Selecting from crystals of space group Amm2 by minimum optical phonon frequency

Which of the 16 crystals of space group Amm2 reaches a minimum optical phonon frequency of 46.35 cm⁻¹, within 3.00 cm⁻¹? To answer this, PET-OMat-S calculations in UPET 0.3.1 are run for one candidate at a time.

For each candidate, the bulk modulus is already known from earlier calculations:

```
candidate	bulk modulus (GPa)
Ti3WSi8	139.54
Mg7ZnTe2Se6	42.15
NbFePb2O6	96.58
MgZnCd2O4	104.56
HfNbSi4	140.21
Hf3WSi8	131.87
Ga4SbAsP2	59.32
Fe2Co2NiPt	167.17
ZrCo2SnH6	90.24
CoRu5Si2Ge	231.18
ScNbSi2	110.51
CuAuPt4Sn2	155.37
Ti3Mn3InP	132.35
Ni5AuSn2	154.65
Ta2MoCN2	304.47
ZrNbIr2	209.04
```

Among crystals of space group Amm2, a higher bulk modulus has mostly gone with a higher minimum optical phonon frequency in earlier results. The choice of candidates follows this trend. A first calculation, for MgZnCd2O4, yields a minimum optical phonon frequency of 60.18 cm⁻¹. The value lies above the target, so the search turns to a lower bulk modulus and takes ZrCo2SnH6, at 90.24 GPa. This gives 77.59 cm⁻¹. Moving away from the target, the result for ZrCo2SnH6 goes against the rule of thumb, and the bulk modulus is evidently not all that counts. The search goes on. Since the result is above the target, the next candidate has a lower bulk modulus. The choice is Mg7ZnTe2Se6 (42.15 GPa), which gives 40.15 cm⁻¹. From a linear estimate through the last two results, the target lies near a bulk modulus of 50.11 GPa. The closest remaining candidate is Ga4SbAsP2, at 59.32 GPa, which gives 47.29 cm⁻¹. Its value matches the target of 46.35 cm⁻¹ within the tolerance, so the search ends here.